Goal: find among 12 elemental crystals one with an elastic constant C33 of 261.78 GPa within 9.00 GPa. Candidates are calculated one after another using SevenNet-l3i5 in SevenNet.

Table of mean nearest-neighbour distances, one per candidate, from earlier calculations:

| candidate | structure | mean nearest-neighbour distance (Å) |
|---|---|---|
| Ca | I4/mmm | 3.7936 |
| Sn | I4/mmm | 3.3291 |
| Y | hcp | 3.5481 |
| Cu | P6_3/mmc | 2.5540 |
| Tc | hcp | 2.7260 |
| Au | I4/mmm | 2.8737 |
| Pd | hcp | 2.7925 |
| Be | hcp | 2.2266 |
| Te | P3_121 | 2.8819 |
| Na | I4/mmm | 3.6258 |
| Sc | hcp | 3.2265 |
| Al | hcp | 2.8263 |

Guide for this search: among elemental crystals, those with a larger mean nearest-neighbour distance mostly have a lower elastic constant C33. This comes from earlier results.

1. Starting candidate: Sn, with 61.39 GPa.
2. The value is too low, so the search moves to a smaller mean nearest-neighbour distance. Tc has 2.7260 Å, and its result is 397.73 GPa.
3. The two latest results on a straight line point to a mean nearest-neighbour distance near 2.9698 Å. Of the remaining crystals, Te is closest, with 2.8819 Å. It gives 44.30 GPa.
4. Linear estimate from the last two results: mean nearest-neighbour distance of about 2.7860 Å. Nearest remaining candidate: Pd, 2.7925 Å. Result: 256.61 GPa.

This is the crystal that was looked for. The search ends here.